I tried to identify which of 8 crystals of space group P3m1 has a transverse speed of sound matching 2.837 km/s within 0.090 km/s. For this I ran PBEsol calculations in Quantum ESPRESSO, one candidate at a time.

The table below lists the mean nearest-neighbour distance of each candidate, taken from earlier calculations.

\begin{tabular}{lr}
\hline
candidate & mean nearest-neighbour distance (Å) \\
\hline
InBP2 & 2.124 \\
ZnCdHgTe3 & 2.726 \\
GaBP2 & 2.075 \\
Ga3P2N & 2.153 \\
NbMoSi & 2.528 \\
Al2SbAs & 2.518 \\
Zn3TeSeS & 2.408 \\
AlBP2 & 2.080 \\
\hline
\end{tabular}

Among crystals of space group P3m1, a larger mean nearest-neighbour distance mostly goes with a lower transverse speed of sound, according to earlier results. This helped me decide which candidate to try. I started with AlBP2, which gave 5.235 km/s. Since the result was above the target, I moved to a larger mean nearest-neighbour distance and tried NbMoSi (2.528 Å), which gave 2.481 km/s. From a linear estimate based on the last two results, the target should lie near a mean nearest-neighbour distance of 2.470 Å. The closest remaining candidate was Al2SbAs, at 2.518 Å, which gave 2.835 km/s. This crystal is the one I was looking for, so the search ended there.